At which biaxial strain in the (0001) plane does the band gap of Li2BiSbO6 (R3) reach 1.63 eV, within 0.02 eV? We answered this with calculations using PBEsol in VASP. The available runs are restricted to -1.6, -0.8, 0, +0.8 and +1.6 %, and intermediate settings were not computed.

We started at 0 %, which gives 1.72 eV. As the result is too high and the direction is not yet known, a second run at +0.8 % followed, giving 1.63 eV. That is close enough to the target, 1.63 eV, and the search stops here after two runs.